**Mean nearest-neighbour distance of Si3C (P3m1) as a function of thickness of a film with (11-20) faces**

This search seeks the thickness of a film with (11-20) faces at which the mean nearest-neighbour distance of Si3C (P3m1) equals 1.9831 Å within 0.0010 Å, computed with r2SCAN in VASP 6.6.1. Calculations are available only at 5.1, 6.7, 8.4 and 10.1 Å.

At 10.1 Å, the result is 1.9899 Å. The first run, at an extreme setting, gave a value too high, so only settings on one side remain. 8.4 Å is next and gives 1.9831 Å. This satisfies the tolerance, and the search is complete after two runs.